**Setting the density of SnGeSiC (Pmn2_1) by strain along [100] under uniaxial stress**

Which strain along [100] under uniaxial stress gives SnGeSiC (Pmn2_1) a density of 5.781 g/cm³? A deviation of up to 0.009 g/cm³ is accepted. The density is calculated with PBEsol in GPAW. Calculations can be done for -3, -1.5, 0, +1.5 and +3 % and for no other setting.

The first run, at 0 %, gives 5.719 g/cm³. The value so far is too low. Since stretching a crystal usually lowers its density, the next setting is -3 %. It gives 5.838 g/cm³. A straight line through the last two results points to -1.6 %. The nearest setting we can use is -1.5 %. It gives 5.778 g/cm³. This meets the target, 5.781 g/cm³, within the tolerance. The search took three runs.